### Finding the biaxial strain in the (001) plane that gives AlGa2As3 (Imm2) a chosen in-plane stress

At which biaxial strain in the (001) plane does the in-plane stress of AlGa2As3 (Imm2) reach -1.3 GPa, to within 0.1 GPa? Calculations with GFN1-xTB in tblite 0.8.0 are used to find out. Calculations can be run only at the following settings: -1.5, -0.75, +0.75 and +1.5 %.

The first run, at +1.5 %, gives 1.1 GPa.

As things stand the result is too high. We know that more stretching needs more tensile stress, and this points towards +0.75 %. That setting gives 0.6 GPa.

Drawing a straight line through the last two results, we expect the target at about -2.10 %. The nearest setting we can use is -1.5 %. It gives -1.3 GPa.

The result falls within the tolerance, so no further runs are needed. In all, three runs were made.